### Tuning the Drude plasma energy of Be (hcp) by varying the pressure

Here it is shown how the pressure can be found at which the Drude plasma energy of Be (hcp) equals 5.66 eV to within 0.01 eV. Each run is a calculation with LDA in Elk 10.4.9. For the relaxation of the crystal structures, which was done before these calculations, PBEsol had been used. The choice of settings is limited, since a run can be set up only at 0, 2.5, 5 and 10 GPa.

First, the calculation is run at 0 GPa, giving 5.63 eV. The search was started at an extreme setting, and the result came out too low. Only one direction is left open. With 5 GPa, the next run yields 5.70 eV. By a linear estimate through the last two points, about 2.1 GPa would be needed. The run is therefore made at 2.5 GPa, the nearest available setting, and gives 5.67 eV. The target is therefore met within the tolerance, and the search ends here after three runs.

The runs are collected in the following table in the order in which they were carried out.

```json
[
  {"pressure (GPa)": 0, "Drude plasma energy (eV)": 5.63},
  {"pressure (GPa)": 5, "Drude plasma energy (eV)": 5.70},
  {"pressure (GPa)": 2.5, "Drude plasma energy (eV)": 5.67}
]
```